# Crystals of space group I4/mmm: picking a crystal by its elastic constant C11

Among 10 crystals of space group I4/mmm, you look for an elastic constant C11 of 44 GPa, with a tolerance of 10 GPa. The calculations run one by one in the unnamed plane-wave code with r2SCAN+rVV10. For each candidate we already know the volume per atom from previous calculations, as the table shows.

| candidate | volume per atom (Å³) |
|---|---|
| Sr4TaNbAl2O12 | 11.945 |
| Ba4TaNbAl2O12 | 12.754 |
| Ca4Sb2O | 25.229 |
| BaO2 | 16.318 |
| Si | 21.172 |
| SrO2 | 13.711 |
| CsAuO | 26.038 |
| CsAgO | 26.212 |
| Ca4P2O | 21.415 |
| TaNbAl2Pb4O12 | 12.128 |

For crystals of space group I4/mmm, previous calculations show that volume per atom and elastic constant C11 mostly move in opposite directions. A larger volume per atom thus points to a lower elastic constant C11, and we choose accordingly. First you compute Sr4TaNbAl2O12 and get 369 GPa. Too high, so you choose CsAgO, whose volume per atom is larger at 26.212 Å³. The calculation gives 43 GPa. The value is close enough to 44 GPa, so this crystal is the answer.